This experiment determines, with PBEsol in VASP, the pressure at which AlBAsN (R3m) has a lattice parameter a within 0.002 Å of 3.210 Å. Calculations can be carried out at the following settings only: 0, 2, 4 and 6 GPa.

Run 1, at 0 GPa, gives 3.249 Å. At this stage the result is too high, and pressure usually shortens the lattice parameters. Setting 4 GPa is therefore run next. It gives 3.222 Å. Estimate (straight line through the last two runs): about 5.8 GPa. Next run at 6 GPa, nearest available. Result: 3.210 Å. The result agrees with the target of 3.210 Å to within the tolerance, so the search is complete after three runs.